Finding the pressure that gives Cs2Zn3SeN2 (P6/mmm) a chosen band gap

Task: find the pressure at which Cs2Zn3SeN2 (P6/mmm) has a band gap of 0.728 eV, give or take 0.020 eV. Each run uses PBE in VASP. The available settings are 0, 1.5, 3 and 4.5 GPa. No others can be run.

At 0 GPa, the starting point, the value is 0.331 eV. The first setting was the outermost one available. Its value was too low. So the remaining choices all lie on one side. We try 3 GPa next and obtain 0.613 eV. Fit a straight line to the last two points. It meets the target at about 4.2 GPa. So the next run is at 4.5 GPa, the nearest setting, and gives 0.730 eV. This is within the tolerance, so the search ends.